This section searches for the biaxial strain in the (001) plane that brings the volume per atom of Nb2VN3 (C2/m) to 10.17 Å³, within 0.02 Å³. All runs use PBEsol in VASP. Our runs are limited to the settings 0, +1, +2 and +3 %.

We begin with a run at 0 %, which gives 9.78 Å³.

So far the result is too low. We know that stretching a crystal usually gives it more volume. This points to +2 %, which yields 10.04 Å³.

A straight line through the last two runs reaches the target at about +3.0 %. The nearest available setting is +3 %, which gives 10.18 Å³.

Since the value is within the tolerance, the search ends.